Value of biaxial strain in the (0001) plane giving a required band gap for Si4SnC5 (R3m)

Which biaxial strain in the (0001) plane gives Si4SnC5 (R3m) a band gap of 1.294 eV, within 0.010 eV? This is determined with PBE in Quantum ESPRESSO 7.5. The available settings are limited to 0, +1.5, +3 and +4.5 %.

The first run, at +1.5 %, gives 1.207 eV.

Too low, with no direction known from one run. A second run at +3 % yields 1.299 eV. The result is within the tolerance, and the search stops.